So, for Al5AgSe8 (F-43m): which biaxial strain in the (001) plane brings its minimum direct gap to 1.385 eV, to within 0.010 eV? We'll work it out with HSE06@PBE, using GPAW 26.7.0. The structures themselves were relaxed beforehand with PBE. The runs are limited to -4.5, -3, -1.5 and 0 %, with nothing in between.

First try: 0 %, which gives 1.351 eV. Here the first run already used the outermost setting and landed too low. With only one side left to try, we take −1.5 %, and the result is 1.378 eV. That lands inside the tolerance around the target of 1.385 eV, so we stop.